At which thickness of a film with (001) faces does the mean nearest-neighbour distance of Pd (fcc) reach 2.7341 Å, within 0.0008 Å? This is answered here by calculations with PET-OMAD-S in UPET 0.3.1. For this question, results exist at 3.9, 9.7, 15.5 and 21.3 Å only.

Run one is made at 15.5 Å. It gives 2.7319 Å.

That lies too low. To learn which way the value moves, a second run is made at 9.7 Å. It gives 2.7291 Å.

The last step went the wrong way, so the next run is on the other side, at 21.3 Å. It gives 2.7338 Å.

This meets the target within the tolerance, and the search stops after three runs.

The following table gathers the runs from the text above, kept in the order in which they were done.

```
thickness (Å)  mean nearest-neighbour distance (Å)
15.5                                        2.7319
9.7                                         2.7291
21.3                                        2.7338
```